Matching a target density of states near the Fermi level within films with (001) faces

Task: among 13 films with (001) faces, find one with a density of states near the Fermi level of 0.784 states/eV per atom, within 0.030 states/eV per atom. Method: PBEsol. Program: Quantum ESPRESSO. One candidate per run. Table: mean nearest-neighbour distance for each candidate, from earlier calculations.

| candidate | crystal structure | film | mean nearest-neighbour distance (Å) |
|---|---|---|---|
| TiSi(001) | Pnma | 14.9 Å | 2.4534 |
| Zr3CN2(001) | I4/mmm | 20.8 Å | 2.2619 |
| Ta3Si4Ge2(001) | C222 | 6.6 Å | 2.6012 |
| SrSnP(001) | P4/nmm | 8.9 Å | 2.6212 |
| MoO2(001) | P4_2/mnm | 5.4 Å | 1.8926 |
| Ti3Nb2N5(001) | Immm | 15.2 Å | 2.0828 |
| Nb3Zn2(001) | – | 8 Å, Zn at the surface | 2.7799 |
| HfN(001) | rock salt | 9.1 Å | 2.1769 |
| Zr2AlN3(001) | I4/mmm | 6.7 Å | 2.0665 |
| HfSn(001) | P2_13 | 8.4 Å | 2.9012 |
| Zr2N(001) | rutile | 6.6 Å | 2.1326 |
| NiPt2Te3(001) | C2/m | 7.6 Å | 2.4872 |
| Ba2RuO4(001) | I4/mmm | 20.0 Å | 2.2047 |

Earlier results for films with (001) faces show a trend. Those with a larger mean nearest-neighbour distance mostly have a higher density of states near the Fermi level. This guides the choice of candidates. Run 1 is for TiSi(001). It gives 0.687 states/eV per atom. Below the target. Next candidate: Ta3Si4Ge2(001), with a larger mean nearest-neighbour distance of 2.6012 Å. Result: 0.794 states/eV per atom. The result is within the tolerance. This crystal is the answer. The search took two runs.